Which of the crystals of space group Cm has the wanted mean nearest-neighbour distance?

Which crystal has a mean nearest-neighbour distance of 2.4229 Å, within 0.0300 Å? There are 11 crystals of space group Cm to choose from. We calculate the mean nearest-neighbour distance for one at a time, with PET-OMAD-S in UPET 0.3.1.

The mean atomic mass of each candidate is already known. It is listed below.

```json
[
  {"candidate": "LiGaSeS", "mean atomic mass (u)": 46.92},
  {"candidate": "GaIn2N3", "mean atomic mass (u)": 56.90},
  {"candidate": "MgZn2CdSeS3", "mean atomic mass (u)": 55.33},
  {"candidate": "Si3Ge13", "mean atomic mass (u)": 64.28},
  {"candidate": "ZrCu", "mean atomic mass (u)": 77.39},
  {"candidate": "ZnHg3Te2S2", "mean atomic mass (u)": 123.31},
  {"candidate": "Ni8Si7Ge", "mean atomic mass (u)": 46.17},
  {"candidate": "Al4GaIn2BN8", "mean atomic mass (u)": 33.13},
  {"candidate": "AlB5Sb2N4", "mean atomic mass (u)": 31.72},
  {"candidate": "AlIn5As2P4", "mean atomic mass (u)": 72.90},
  {"candidate": "Al5InP6", "mean atomic mass (u)": 36.30}
]
```

Among crystals of space group Cm, a higher mean atomic mass mostly goes with a larger mean nearest-neighbour distance. This is known from earlier results, and it guides our choice.

First we calculate AlB5Sb2N4. This gives 1.6285 Å. We are too low. A crystal with a higher mean atomic mass should help. ZrCu has 77.39 u and gives 2.6081 Å. A linear estimate from the last two results gives a mean atomic mass of about 68.76 u. Among the crystals left, AlIn5As2P4 is nearest, at 72.90 u. There we get 2.4854 Å. Too high. We move to a lower mean atomic mass and choose Si3Ge13 (64.28 u). This gives 2.4227 Å. This crystal meets the target of 2.4229 Å. We stop after four runs.